Which share of Hf replaced by Zr gives HfO2 (P4_2/nmc) a lattice parameter c of 5.169 Å? We accept results within 0.001 Å. The calculations use UPET with PET-OMAD-S. We can only run the calculation at 0, 25, 50, 75 and 100 %. No other settings are available.

Our first calculation is at 0 %. It yields 5.156 Å. We started at an extreme setting. The value there is too low. This leaves settings on one side only. Next comes 25 %, with a result of 5.163 Å.

A straight line through the last two runs reaches the target at about 46 %. The nearest available setting is 50 %. It gives 5.169 Å. This meets the target. At 50 %, the value is 5.169 Å. The search took three runs.

The next table gives every run from this text, from first to last.

| share replaced (%) | c (Å) |
|---|---|
| 0 | 5.156 |
| 25 | 5.163 |
| 50 | 5.169 |